Using FLEUR with PBEsol, we search for the pressure that gives Pt2Si (I4/mmm) a Fermi velocity of 10.42 ×10⁵ m/s, accepting any result within 0.01 ×10⁵ m/s of this value. The setup permits computations at 0, 2, 4, 6 and 8 GPa, and no further settings are included in the series.

We begin at 0 GPa, where the calculation yields 10.55 ×10⁵ m/s. With the first run placed at the outermost setting and its result above the target, every remaining candidate lies on one side. The next step is 2 GPa, and it gives 10.52 ×10⁵ m/s. Drawing a straight line through the two most recent results, we estimate that the target is reached near 8.7 GPa. We therefore run at 8 GPa, the closest available setting, and obtain 10.37 ×10⁵ m/s. Fitting a straight line to the last two results suggests a setting of about 6.0 GPa. The run at 6 GPa, which is closest to this estimate, gives 10.42 ×10⁵ m/s. The result therefore agrees with the target of 10.42 ×10⁵ m/s within the tolerance, and no further runs are needed.